## Which of the crystals that contain gallium has the wanted band gap?

Using TASK in GPAW 26.7.0, we search 11 crystals that contain gallium for one with a band gap of 4.28 eV, allowing a deviation of 0.20 eV. Candidates are calculated one at a time. Note the two steps: the structures were relaxed with LDA, and the properties were calculated afterwards with a different method. The following table shows the known mean atomic mass of each candidate.

```
candidate    structure  mean atomic mass (u)
ScGa2PO7            Cm                  29.8
Ga2O3             R-3c                  37.5
Al2GaInP4           Pm                  45.3
Ga3PO7             R3m                  32.0
GaInSe2         I4/mcm                  85.6
GaAlP2          Pmc2_1                  39.7
Ga3AlN4          P-43m                  36.5
GaIn5N6           P31m                  60.7
GaB2PN2           P3m1                  25.1
GaSb       zinc blende                  95.7
GaAlN2            P3m1                  31.2
```

Among crystals that contain gallium, earlier results suggest that the band gap is mostly smaller when the mean atomic mass is higher. The search makes use of this trend.

For ScGa2PO7, the first candidate, the calculated band gap is 6.17 eV. Too high. The next choice is GaIn5N6, with a higher mean atomic mass of 60.7 u, and it yields 0.86 eV. From a linear estimate, a mean atomic mass of about 40.8 u should hit the target. Of the remaining crystals, GaAlP2 is closest at 39.7 u, and its result is 2.20 eV. Since the result is below the target, we look for a lower mean atomic mass. GaAlN2, at 31.2 u, gives 4.41 eV. Since this is close enough to 4.28 eV, we have found the crystal and stop here after four runs.